Finding the biaxial strain in the (0001) plane that gives NbAl10W (P312) a target strain normal to the plane

The question here is at which biaxial strain in the (0001) plane the strain normal to the plane of NbAl10W (P312) reaches -0.4 %, within 0.1 %. We answer it with PBE calculations in GPAW. The set of settings that can be run is fixed to -1.5, -0.75, +0.75 and +1.5 %.

Running at +1.5 % first, we obtain -0.8 %. So far the value is too low, and a crystal that is stretched in a plane usually gets thinner across it. That points to -0.75 % as the next setting, and it gives 0.4 %. Going by a straight line through the two latest results, the target should be at roughly +0.75 %. So we take +0.75 %, the nearest available, and obtain -0.4 %. The result falls within the tolerance, which completes the search.